Which of the crystals of three elements has the wanted transverse speed of sound

We search 11 crystals of three elements for one whose transverse speed of sound equals 3.0 km/s within 0.1 km/s. Each candidate in turn gets a calculation with r2SCAN in the unnamed code.

For each candidate, the volume per atom is already known from earlier calculations:

```
candidate         structure  volume per atom (Å³)
Ti2CoW               P4/mmm                  14.6
MnNiSn             P6_3/mmc                  15.3
NaAgTe               P4/nmm                  25.6
WMoB                   P3m1                  12.9
La4Y2O9                  R3                  15.5
SrMgSi                P-6m2                  28.0
AlInO3                 R-3c                   9.9
KTaO3      cubic perovskite                  12.7
La5As4P                Immm                  29.4
IrRuO4               I4_1md                  10.5
TaSiC2                P-4m2                  12.3
```

To choose among the candidates, the search uses what earlier results show for crystals of three elements, namely that a larger volume per atom mostly comes with a lower transverse speed of sound.

We begin with MnNiSn and obtain 2.1 km/s.

This is too low, so the next candidate has a smaller volume per atom: AlInO3, with 9.9 Å³. It gives 3.5 km/s.

A straight line through the last two results puts the target at a volume per atom of about 11.8 Å³. Among the crystals left, TaSiC2 comes nearest with 12.3 Å³, and it gives 3.0 km/s.

This crystal is therefore the one the search looks for.